You want to know what share of Cl replaced by I brings the formation energy of Cs2Ge2Br3Cl3 (Cm) to -1.37 eV/atom, give or take 0.01 eV/atom. I find out with LDA in VASP 6.6.1. I can run the calculations at 0, 33.3, 66.7 and 100 % and at no other settings.

The first run, at 0 %, gives -1.46 eV/atom.

A value below the target came from the very first run, which used an extreme setting. Only the settings on the opposite side are left, and 66.7 % is tried next, giving -1.33 eV/atom.

Going by a straight line through the last two points, the target lies at about 46 %. So I take 33.3 %, the nearest setting, which gives -1.39 eV/atom.

Although -1.37 eV/atom falls between the results for the neighbouring settings 33.3 % and 66.7 %, neither of them comes within the tolerance, so the search ends without a match. Of the two, 33.3 % comes closest with -1.39 eV/atom, and interpolating linearly between them puts the target near 44 %.